This search looks among 12 crystals of three elements for an effective electron mass of 0.425 mₑ within 0.030 mₑ. Candidates are taken one by one, and each is calculated with r2SCAN in VASP 6.6.1. The atomic positions and cell shapes had already been relaxed with PBEsol, not with the method used for these calculations.

The following table collects the band gap of the candidates, as obtained in earlier calculations.

| candidate | structure | band gap (eV) |
|---|---|---|
| YGaN2 | R-3m | 2.003 |
| SnSiO4 | I4_1md | 3.129 |
| Li5AgCl6 | P-3m1 | 3.957 |
| LaTaO4 | P-4m2 | 2.381 |
| SrZrO3 | P4mm | 3.948 |
| Zr4HfO10 | I4/m | 3.973 |
| ZrHfO4 | I-4m2 | 4.664 |
| Hf2GeO6 | P-3m1 | 2.658 |
| HfSn3S8 | R-3m | 1.015 |
| InBN2 | R3m | 1.142 |
| InBN2 | P3m1 | 1.116 |
| AlGa4P5 | R3m | 1.853 |

The choice is guided by earlier results for crystals of three elements, in which a larger band gap mostly goes with a larger effective electron mass. The search begins with Li5AgCl6, for which the effective electron mass is 0.814 mₑ. Since the result is above the target, the next candidate should have a smaller band gap. We choose YGaN2 (2.003 eV), which gives 0.426 mₑ. The result is within the tolerance, so this is the crystal we were looking for.